To find, among 13 crystals of space group P4/mmm, the one with a net spin moment per atom of 2.220 μB, within 0.090 μB, I calculated the candidates one by one using r2SCAN+rVV10 in VASP. For the structures, I took the ones previously relaxed with PBEsol.

For each candidate, the density of states near the Fermi level is known from earlier calculations. Here they are:

```
candidate  DOS within 0.2 eV of the Fermi level (states/eV per atom)
MnFe6Pt                                                         0.64
Mn2CoPd                                                         0.35
BaTi3O6                                                         0.27
Zn2CrAu                                                         0.31
Zn2CoAu                                                         0.44
SrMnCO2                                                         0.16
TiNbPb2O6                                                       0.23
SrCoCO2                                                         0.46
Ti3Ag5                                                          0.54
Sr2VBiO6                                                        0.08
Sr2NbRuO6                                                       0.18
FeCoNi5Pd                                                       1.13
Fe5Co4Ni                                                        0.63
```

Earlier results for crystals of space group P4/mmm show that those with a higher density of states near the Fermi level mostly have a larger net spin moment per atom, and I used this to guide the choice.

To begin with I took Zn2CrAu, which gave 0.935 μB.

To bring the value up, the next candidate needed a higher density of states near the Fermi level, so I took MnFe6Pt (0.64 states/eV per atom), which gave 2.517 μB.

On a straight line through the previous two points the target falls at a density of states near the Fermi level of about 0.58 states/eV per atom. Taking the nearest candidate left, Ti3Ag5 (0.54 states/eV per atom), gave 0.333 μB.

A linear estimate from the last two results gives a density of states near the Fermi level of roughly 0.63 states/eV per atom, so I took Fe5Co4Ni, the nearest of those left at 0.63 states/eV per atom, and got 2.276 μB.

This is therefore the crystal the search was meant to find, reached after four runs.